Finding the biaxial strain in the (0001) plane that gives B2PN (R3m) the wanted volume per atom

Question: which biaxial strain in the (0001) plane brings the volume per atom of B2PN (R3m) to 8.38 Å³, within 0.02 Å³? We use PBEsol calculations in GPAW to find out. Pick the setting from this list: -2.4, -1.6, -0.8 and 0 %. Other values cannot be run.

First we calculate at -0.8 %. This gives 8.60 Å³.

The value so far is too high. Since stretching a crystal usually gives it more volume, we move to -1.6 %. It gives 8.48 Å³.

From the last two runs, a straight line points to about -2.27 %. We use -2.4 %, the nearest available setting. The result is 8.37 Å³.

This lies within the tolerance. The search took three runs.